I search 13 crystals of two elements for a density of 5.148 g/cm³, within 0.200 g/cm³. Each candidate gets its own MACE-MPA-0+D3(BJ) calculation in MACE.

Each candidate's mean atomic mass, already known beforehand, is in the table below.

| candidate | structure | mean atomic mass (u) |
|---|---|---|
| HgSe | wurtzite | 139.78 |
| TiO2 | Pbcn | 26.62 |
| CdO | zinc blende | 64.20 |
| SrTe | rock salt | 107.61 |
| H2O | P4_2nm | 6.00 |
| GeO2 | P3_121 | 34.88 |
| CaO | rock salt | 28.04 |
| SiSn | Cm | 73.40 |
| Y2O3 | R-3c | 45.16 |
| YI3 | C2/m | 117.40 |
| Hf3N4 | Fd-3m | 84.50 |
| In3Ru | P4_2/mnm | 111.38 |
| BeO | wurtzite | 12.51 |

For crystals of two elements, earlier results show the mean atomic mass and the density mostly rising together. I use this to pick the next candidate. The first candidate is CdO, with a density of 6.393 g/cm³. Since the result lies above the target, I pick Y2O3, whose mean atomic mass is lower at 45.16 u. It gives 5.112 g/cm³. It falls within the tolerance, so this crystal is the one, found after two runs.